### Tuning of the in-plane stress of Sc5GaN6 (P4/mmm) by biaxial strain in the (001) plane

At which biaxial strain in the (001) plane does the in-plane stress of Sc5GaN6 (P4/mmm) come to −4.989 GPa, within 0.900 GPa? This is answered by PBEsol calculations carried out in VASP 6.6.1. Calculations can be carried out only at -2, -1, +1 and +2 %.

A first run is made at +2 %, giving 7.615 GPa.

It is known that more stretching needs more tensile stress. With the current value too high, +1 % was therefore chosen next, and 4.084 GPa was obtained.

Linear estimation from the last two runs gives about −1.6 %. The run is made at −2 %, the closest available, with the result −9.916 GPa.

A linear estimate from the last two runs puts the target near −0.9 %. At −1 %, the closest setting available, −4.610 GPa is obtained.

With this, −4.989 GPa is matched within the tolerance after four runs, and the search is closed.